**Gd2SeO2 (P-3m1): volume per atom as controlled by strain along [0001] under uniaxial stress**

The question addressed here is what strain along [0001] under uniaxial stress gives Gd2SeO2 (P-3m1) a volume per atom of 18.174 Å³, to within 0.010 Å³. Each step is a calculation with PBE, carried out in VASP. The available settings are limited to -3.6, -2.4, -1.2 and 0 %.

The search begins at 0 %, which yields 18.274 Å³.

The value so far is too high. Since stretching a crystal usually gives it more volume, the next run used -1.2 %, which gave 18.177 Å³. This meets the target within the tolerance, and the search finished after two runs.